Screening point defects in crystals that contain sulfur by maximum gap near the Fermi level

The aim is a crystal with a maximum gap near the Fermi level of 1.29 eV, within 0.06 eV, chosen from 9 point defects in crystals that contain sulfur. Candidates are calculated one by one with optB88-vdW in SIESTA. From earlier calculations I already know the distance to the site's neighbours of each candidate:

| candidate | crystal structure | defect | mean distance to neighbours (Å) |
|---|---|---|---|
| RbLiS | P4/nmm | Sb-doped, cell of 24 atoms | 2.85 |
| CdHgS2 | R3m | Cu-doped, cell of 28 atoms | 2.31 |
| SnS2 | P6_3mc | 12.5% Hf | 2.59 |
| MgZnCdS3 | P3m1 | In-doped, cell of 36 atoms | 2.63 |
| MgZn3S4 | P3m1 | 25% As | 2.52 |
| Cd6Se5S | P3m1 | As-doped, cell of 36 atoms | 2.60 |
| Li3NbS4 | P-43m | Ag-doped, cell of 32 atoms | 2.60 |
| MgZn2CdS4 | R3m | In-doped, cell of 32 atoms | 2.66 |
| ZnCdHgS3 | P3m1 | Mn-doped, +2% biaxial strain in the (0001) plane, cell of 24 atoms | 2.47 |

Earlier results for point defects in crystals that contain sulfur show that those with a larger distance to the site's neighbours mostly have a larger maximum gap near the Fermi level. I use this to guide my choice.

The first candidate is Cu-doped CdHgS2. It gives 0.22 eV. The value falls short, so I look for a larger distance to the site's neighbours and pick Mn-doped ZnCdHgS3, at 2.47 Å. Its result is 0.42 eV. Too low, then. I move to In-doped MgZnCdS3, whose distance to the site's neighbours is larger at 2.63 Å, and get 1.26 eV. This is near enough to 1.29 eV, and I take this crystal as the one sought.